I search for the biaxial strain in its plane that gives Ge2P2Te (single layer) a maximum zone-centre phonon frequency without LO shift of 340.37 cm⁻¹, within 2.00 cm⁻¹. The runs use MACE-MPA-0 in MACE. The available runs cover -2.4, -1.2, 0, +1.2 and +2.4 %, with nothing in between.

I start at −1.2 % and get 335.28 cm⁻¹.

That falls short of the target, but one run alone does not show which way to go. At −2.4 % I get 343.29 cm⁻¹. Although 340.37 cm⁻¹ falls between the results for the neighbouring settings −2.4 % and −1.2 %, neither of them comes within the tolerance, so the search ends without a match. Of the two, −2.4 % comes closest with 343.29 cm⁻¹, and interpolating linearly between them puts the target near −2.0 %.